# Setting the biaxial strain in the (0001) plane to reach a wanted maximum atomic spin moment for ScCo4Si (P-6m2)

In this exercise we ask at which biaxial strain in the (0001) plane the maximum atomic spin moment of ScCo4Si (P-6m2) reaches 1.265 μB, within 0.010 μB. We answer it with PBE calculations in SIESTA. For this exercise, a calculation can be done at -2.4, -1.2, 0, +1.2 and +2.4 %, but not in between or beyond these values.

The first run, at 0 %, gives 1.353 μB.

Since the result is too high and one point says nothing about the trend, we also try +2.4 %. This gives 1.479 μB.

From the last two results, a straight line suggests about -1.7 %. So we try -1.2 %, the nearest available setting. The result is 1.272 μB.

We are within the tolerance now, and the search stops.